The aim is to find the share of Sn replaced by Sr that gives SnTe (rock salt) a density of 6.1 g/cm³, to within 0.1 g/cm³. Runs with PET-OMAD-S in UPET 0.3.1 settle the question. Runs are available only at the following settings: 0, 25, 50, 75 and 100 %.

The first run, at 50 %, gives 5.7 g/cm³. Since the result lies below the target and one run says nothing about the trend, a second run is made at 75 %. It yields 5.3 g/cm³.

Drawing a straight line through the last two results puts the target near 25 %. The closest setting on offer is 25 %, and it gives 6.1 g/cm³. That is within the tolerance of the target, so the search ends after three runs in total.